Objective: one of 12 crystals of space group P-3m1 that contain sulfur with a density of 4.20 g/cm³, to within 0.10 g/cm³. Method: PBE+D3(BJ) in VASP, one candidate per run.

The mean atomic mass of each candidate is known beforehand and listed below.

```
candidate,mean atomic mass (u)
Hf2SeS3,88.7
VSnSe2S2,65.3
NbSn3S8,58.8
Zn2Ga2S5,47.8
Sb4SeS,99.7
TaWS4,82.2
SiSn3Se6S2,76.8
In2SeS,85.2
TaPtSe2S2,99.7
Ga2SeS2,56.5
Sc2Zn2S5,42.3
ZrPtS4,69.1
```

For crystals of space group P-3m1 that contain sulfur, a higher density is mostly found together with a higher mean atomic mass, according to earlier results. Candidates are chosen accordingly.

For NbSn3S8, the first candidate, the calculated density is 4.45 g/cm³. The next candidate, Ga2SeS2, has a lower mean atomic mass of 56.5 u, chosen because the last result was too high. Its result is 4.18 g/cm³. This crystal meets the criterion. The search ends after two runs.